Crystals that contain cobalt screened for maximum zone-centre phonon frequency without LO shift

Among 9 crystals that contain cobalt, I searched for one with a maximum zone-centre phonon frequency without LO shift of 223.8 cm⁻¹, within 3.0 cm⁻¹. The calculations used PBEsol in VASP, one candidate per run. Each candidate's mean atomic mass is already available. I list them below.

| candidate | mean atomic mass (u) |
|---|---|
| Ti2CoAuGe2 (Pmn2_1) | 83 |
| Sc2GaCo (P4/mmm) | 55 |
| Co2NiGe (Heusler) | 62 |
| Hf4CoIr3Sb4 (P-43m) | 153 |
| Mn2Co (Fmmm) | 56 |
| CoTe2 (Pnnm) | 105 |
| Ga2CoRu (P4/mmm) | 75 |
| Co2Mo (cubic Laves) | 71 |
| CoSi (CsCl type) | 44 |

Earlier results tell us something about crystals that contain cobalt. When the mean atomic mass is higher, the maximum zone-centre phonon frequency without LO shift is mostly lower. I relied on that.

1. Ga2CoRu came first. Its maximum zone-centre phonon frequency without LO shift is 241.5 cm⁻¹.
2. Too high, so I picked CoTe2, whose mean atomic mass is higher at 105 u. Its result is 231.7 cm⁻¹.
3. The value is too high. Next came Hf4CoIr3Sb4, with a higher mean atomic mass of 153 u. That gives 224.9 cm⁻¹.

So this is the crystal that meets 223.8 cm⁻¹.